I search for the biaxial strain in the (010) plane that brings the density of Ti3Al5 (Pmmm) to 3.612 g/cm³ ± 0.007 g/cm³, calculating with PET-MAD-S 1.6 in UPET 0.3.1. The settings I can compute are limited to 0, +1, +2 and +3 %.

Run one, at +3 %: 3.514 g/cm³.

Result so far: too low. It is known that stretching a crystal usually lowers its density, which points to +1 %. That run gives 3.609 g/cm³.

It matches the target of 3.612 g/cm³ within the tolerance. Search complete.